# Determination of the biaxial strain in the (001) plane at which AlB2PN2 (Cm) attains a specified band gap

For AlB2PN2 (Cm), the biaxial strain in the (001) plane is to be found at which the band gap equals 0.36 eV within 0.02 eV. Runs are made with r2SCAN+D3(BJ) in VASP. Only the settings -1, -0.5, 0, +0.5 and +1 % can be used for runs.

Starting at +1 %, the calculation yields 0.53 eV.

The first run was made at an extreme of the available settings, and the value obtained was too high. Only the settings on one side therefore remain, and 0 % is taken next. It gives 0.36 eV.

The result agrees with the target, 0.36 eV, to within the tolerance. The search is therefore stopped.